Target Young's modulus within crystals of space group R-3m that contain phosphorus

The target is a Young's modulus of 119.4 GPa, within 10.0 GPa. The candidates are 12 crystals of space group R-3m that contain phosphorus. One candidate at a time is calculated with PET-OMat-S in UPET.

The following table shows the volume per atom for each candidate. The values come from earlier calculations.

| candidate | volume per atom (Å³) |
|---|---|
| K4CuP2 | 34.0 |
| Hf2PN | 14.7 |
| Cs4PBr | 54.4 |
| Fe2Ni2AsP | 12.5 |
| CuPTe2 | 22.0 |
| K4CdP2 | 36.8 |
| GaP | 21.1 |
| Zr2PN | 15.2 |
| GdTaP2Cl2 | 22.2 |
| YInP2 | 22.1 |
| Ti2PN | 12.4 |
| Ni3Ag2P | 13.1 |

Among crystals of space group R-3m that contain phosphorus, a larger volume per atom mostly goes with a lower Young's modulus. This rule comes from earlier results. It is used to pick the next candidate.

1. First, Hf2PN is calculated. It gives 276.2 GPa.
2. This is above the target. The next candidate should have a larger volume per atom. The choice is K4CuP2 (34.0 Å³), which gives 21.7 GPa.
3. The linear estimate from the last two results is a volume per atom of roughly 26.6 Å³. GdTaP2Cl2, with 22.2 Å³, is the closest of those left, and its result is 38.2 GPa.
4. The result falls short. Next comes Zr2PN, with a smaller volume per atom of 15.2 Å³. The calculation gives 260.2 GPa.
5. The last two results, joined by a straight line, suggest a volume per atom of about 19.6 Å³. Among those left, GaP (21.1 Å³) is closest, and it gives 113.8 GPa.

This crystal meets the target of 119.4 GPa. The search ends here.